Which of the crystals of four elements reaches the wanted maximum zone-centre phonon frequency without LO shift

This section describes a search among 13 crystals of four elements for a maximum zone-centre phonon frequency without LO shift of 633 cm⁻¹, within a tolerance of 20 cm⁻¹. Each candidate was calculated in turn with PET-MAD-S 1.6 as implemented in UPET.

From earlier calculations, the volume per atom of each candidate is known. We list these values here.

```
candidate    structure  volume per atom (Å³)
HfTaW2Mo2         Imm2                  17.4
HfTa2NbSi4        Pmm2                  16.4
Cu2GeSbP          P4mm                  18.8
KAgSnF6          F-43m                  18.5
Al2Ga4SbAs5         Pm                  23.9
Ta4InTe4Se4      F-43m                  26.7
AlGaIn2Se4       I-42m                  26.2
K2SnPbI6        P4/mmm                  48.9
AlB2Sb3P6         P31m                  20.3
Ga4Sb2PN           R3m                  22.1
ZrHfCN            P3m1                  12.4
In2Cu2Se3S          C2                  23.7
CdPdPtSb          P3m1                  20.3
```

For crystals of four elements, earlier results indicate that the maximum zone-centre phonon frequency without LO shift is mostly lower where the volume per atom is larger. The choice of candidates follows this trend.

The search begins with CdPdPtSb. Its maximum zone-centre phonon frequency without LO shift is 178 cm⁻¹.

The value lies below the target. A crystal with a smaller volume per atom is therefore next: ZrHfCN, whose volume per atom is 12.4 Å³. It gives 690 cm⁻¹.

A linear estimate from the last two results places the target near a volume per atom of 13.3 Å³. The closest remaining candidate is HfTa2NbSi4, at 16.4 Å³, which gives 404 cm⁻¹.

We ended the search at this point. Both the values obtained so far and the rule used to pick candidates indicate that the wanted crystal should have a volume per atom between 12.4 Å³ and 16.4 Å³. No candidate left untried lies in this window. The nearest value came from ZrHfCN (690 cm⁻¹).